**Setting the minimum direct gap of ZrSeS (P-3m1): a search over number of layers**

Target: a minimum direct gap of 1.431 eV for ZrSeS (P-3m1), within 0.030 eV. Variable: number of layers. Method: r2SCAN+rVV10 in VASP. Before these calculations, all structures had been relaxed with PBE+D3(BJ). Runs are available only at 1, 2, 3 and 4 layers.

At 3 layers the result is 0.988 eV.
The result falls short of the target, but one point does not fix the direction. Second run at 2 layers: 1.257 eV.
Not far enough yet. Continuing in the same direction to 1 layer: 1.444 eV.
The target is 1.431 eV, and this result is within tolerance. The search ends after three runs.

All runs described above are listed below in the order performed.

```
layers,minimum direct gap (eV)
3,0.988
2,1.257
1,1.444
```